### Identifying a crystal with a target maximum zone-centre phonon frequency without LO shift among crystals of space group Fddd

Which of 12 crystals of space group Fddd has a maximum zone-centre phonon frequency without LO shift of 1154 cm⁻¹, within 30 cm⁻¹? We calculated the maximum zone-centre phonon frequency without LO shift with r2SCAN in the unnamed code, one candidate at a time. As a starting point, the table below lists the mean nearest-neighbour distance of each candidate as obtained in earlier calculations.

<table>
<tr><th>candidate</th><th>mean nearest-neighbour distance (Å)</th></tr>
<tr><td>WSi2</td><td>2.59</td></tr>
<tr><td>Ga2Ru</td><td>2.56</td></tr>
<tr><td>VSi2</td><td>2.45</td></tr>
<tr><td>ThOs2B2</td><td>2.25</td></tr>
<tr><td>Li2SO4</td><td>1.63</td></tr>
<tr><td>K2Na2GeSe4</td><td>2.68</td></tr>
<tr><td>K2Au2GeSe4</td><td>2.63</td></tr>
<tr><td>LiAuS</td><td>2.39</td></tr>
<tr><td>Ag2SO4</td><td>1.74</td></tr>
<tr><td>NbSi2</td><td>2.54</td></tr>
<tr><td>TaSi2</td><td>2.53</td></tr>
<tr><td>Na2SO4</td><td>1.72</td></tr>
</table>

Earlier results for crystals of space group Fddd show that those with a larger mean nearest-neighbour distance mostly have a lower maximum zone-centre phonon frequency without LO shift. This trend was used to guide the choice among the candidates.

1. We began with TaSi2, for which the maximum zone-centre phonon frequency without LO shift is 436 cm⁻¹.
2. As the result falls short of the target, we turned to a crystal with a smaller mean nearest-neighbour distance, namely Ag2SO4 (1.74 Å), which yields 1082 cm⁻¹.
3. A straight line through the two most recent results meets the target at a mean nearest-neighbour distance near 1.65 Å. The nearest remaining candidate, Li2SO4 with 1.63 Å, gives 1167 cm⁻¹.

This agrees with the target of 1154 cm⁻¹ within the tolerance, so this crystal is the one sought, identified after three runs.